Which of 10 crystals that contain selenium has an elastic constant C13 of 12 GPa, within 1 GPa? The elastic constant C13 is calculated with rev-vdW-DF2 in CP2K, one candidate at a time.

The formation energy of each candidate is known from earlier calculations and is listed below.

| candidate | structure | formation energy (eV/atom) |
|---|---|---|
| TaMoSe4 | P-6m2 | −0.7324 |
| K3BaSe2I | P4/mmm | −1.4277 |
| TaMoSe2S2 | P-6m2 | −0.9819 |
| GeSnTeSe | R3m | −0.3258 |
| Hg5Te4Se | I4/mmm | −0.1157 |
| Sc2Te2Se | R-3m | −1.4715 |
| ReSeS | P-6m2 | −0.2498 |
| Sr2Bi2Se5 | P-3m1 | −1.1479 |
| HfTaSe4 | P-6m2 | −1.0175 |
| WSeS | R3m | −0.7658 |

Among crystals that contain selenium, those with a higher formation energy have mostly had a higher elastic constant C13 in earlier results, and the search uses this as a guide.

The calculation for Sr2Bi2Se5, chosen first, gives an elastic constant C13 of 26 GPa. The result is too high. The next candidate, Sc2Te2Se, has a lower formation energy (−1.4715 eV/atom) and gives 12 GPa. This lies inside the tolerance, which identifies this crystal as the one sought.